Finding the share of P replaced by As that gives GaInP2 (P-4m2) the wanted lattice parameter a

We look for the share of P replaced by As at which GaInP2 (P-4m2) has a lattice parameter a of 4.1442 Å, within 0.0080 Å, and run PBEsol calculations in VASP 6.6.1 to find it. We pick the answer from 0, 25, 50, 75 and 100 %, because those are the only settings we can run.

We start at 75 % and get 4.1043 Å. This is too low, and one run does not show which way to go, so we try 100 % next. It gives 4.1450 Å. This meets the target of 4.1442 Å within the tolerance, which ends the search after two runs. Interpolating between the runs, exactly 4.1442 Å lies at about 99.5 %.